**Screening crystals of four elements for a wanted transverse speed of sound**

Which of these 12 crystals of four elements has a transverse speed of sound of 1.6 km/s, give or take 0.1 km/s? We go through them one by one, computing the transverse speed of sound with SevenNet-0 in SevenNet.

To guide the choice, this is the mean atomic mass of every candidate, already known:

| candidate | mean atomic mass (u) |
|---|---|
| Cd3HgSeS3 (P3m1) | 89.1 |
| AlFeBi2O6 (R3) | 59.7 |
| Ti2PdRuGe4 (Pm) | 74.2 |
| Na2YTe2F (Cmmm) | 68.2 |
| LaNi2SiGe (I4mm) | 71.4 |
| La2LuYO6 (Pm) | 63.8 |
| Hf3TaW2N6 (P-6) | 97.3 |
| AlGa2InS6 (R3) | 47.4 |
| Hf2GeSnO8 (Pmmn) | 56.4 |
| Mg2SiSnN4 (P2_1) | 31.4 |
| HfTi2NbO8 (Pmmm) | 41.3 |
| Ni2Pt2SiGe3 (Pm) | 94.2 |

Earlier results for crystals of four elements show that a higher mean atomic mass mostly goes with a lower transverse speed of sound, and we use that to pick the next candidate.

The first calculation is for AlGa2InS6, and the result is 2.1 km/s.

The value lies above the target. A crystal with a higher mean atomic mass should help, so AlFeBi2O6 (59.7 u) is next, giving 2.5 km/s.

For AlFeBi2O6 the rule of thumb fails, and the result drifts away from the target. So the mean atomic mass isn't everything, and we carry on. We're above the target, so we pick Ti2PdRuGe4, whose mean atomic mass of 74.2 u is higher. That gives 2.1 km/s.

A straight line through the last two results puts the target at a mean atomic mass of about 92.3 u. Among the candidates left, Ni2Pt2SiGe3 comes nearest with 94.2 u, and it gives 1.4 km/s.

The linear estimate from the last two results is a mean atomic mass of about 88.5 u. Of those left, Cd3HgSeS3 is nearest, with 89.1 u, and it comes out at 1.6 km/s.

That settles it: this crystal is the one we were looking for.